Finding the biaxial strain in the (0001) plane at which GeC (P3m1) reaches a given volume per atom

Exercise: at which biaxial strain in the (0001) plane does the volume per atom of GeC (P3m1) reach 11.65 Å³, within 0.06 Å³? We answer this with GFN1-xTB calculations in tblite. Consider only -4.5, -3, -1.5 and 0 %, since runs at any other setting are not possible here.

The first run, at -4.5 %, gives 11.55 Å³.

The current result is too low. It is known that stretching a crystal usually gives it more volume. The search therefore moves to -3 %, which gives 11.84 Å³. The target 11.65 Å³ is bracketed by the adjacent settings -4.5 % and -3 %, but no setting gives a result within the tolerance. Of the two, -4.5 % is closer, at 11.55 Å³. A linear estimate places the target at about -4.0 %.